I wanted to find the biaxial strain in the (11-20) plane at which the density of In2SbP (R3m) reaches 5.230 g/cm³, within 0.008 g/cm³, using PET-OMAD-S calculations in UPET. In this setup, runs are possible only at -0.8, 0, +0.8 and +1.6 %.

I began with a run at 0 %, which gave 5.334 g/cm³. The value so far is too high. Since stretching a crystal usually lowers its density, I moved to +0.8 %, which gave 5.281 g/cm³. A straight line through the last two runs reaches the target at about +1.57 %. The nearest available setting is +1.6 %, which gave 5.230 g/cm³. The result lies within the tolerance of the target, so no further runs are needed.